### Using the biaxial strain in the (0001) plane to bring the mean nearest-neighbour distance of SrTiO3 (P6_3/mmc) to a wanted value

For SrTiO3 (P6_3/mmc), we look for the biaxial strain in the (0001) plane at which the mean nearest-neighbour distance comes to 2.122 Å, allowing a deviation of 0.001 Å. Each run uses CHGNet 0.3.0 in the chgnet package. Calculations are available only at the following settings: 0, +1.2, +2.4 and +3.6 %.

We begin at 0 % and obtain 2.103 Å. Physics tells us that stretching a crystal usually moves its atoms apart. With the current value too low, the search moves to +1.2 %, which gives 2.109 Å.

The linear estimate from the last two runs is about +3.8 %. Taking the nearest setting, +3.6 %, we find 2.122 Å. Since this result is within the tolerance of the target, no further run is needed.